Which biaxial strain in the (110) plane yields a volume per atom of 13.956 Å³ (within 0.010 Å³) for Ti4NiRu5 (P4/mmm)? We answer with PET-OMat-S calculations in UPET. The set of possible settings consists of -1.5, -1, -0.5 and 0 % and nothing in between.

The first run, at -1 %, gives 14.042 Å³. We know that stretching a crystal usually gives it more volume. With the current value too high, this points to -1.5 %, which yields 13.958 Å³. The result meets the target 13.956 Å³ within the tolerance, and we stop here after two runs.